At which biaxial strain in the (0001) plane does the volume per atom of ZnHgSe2 (P3m1) come to 25.905 Å³, within 0.020 Å³? Calculations with r2SCAN in VASP 6.6.1 answer this. Runs are possible at -0.5, 0, +0.5 and +1 % only.

The first run, at 0 %, gives 26.060 Å³. So far the result is too high, and stretching a crystal usually gives it more volume. The next run therefore uses -0.5 % and yields 25.896 Å³. This result is close enough to 25.905 Å³, and the search ends after two runs.